The task: find the pressure at which SiO2 (rutile) has a volume per atom of 7.898 Å³, give or take 0.020 Å³. Calculations with PBEsol, run in SIESTA, will answer it. For this question, the allowed settings are 0, 4, 8 and 16 GPa. A run at any other setting is not possible.

The first calculation, at 4 GPa, gives 7.797 Å³. So far the value is too low. Since pressure lowers the volume per atom, the next setting should lie on the side this points to, so we try 0 GPa. It gives 7.904 Å³. Here the result matches the target of 7.898 Å³ within the tolerance, and the search ends. An interpolation between the runs suggests that exactly 7.898 Å³ lies at about 0.22 GPa.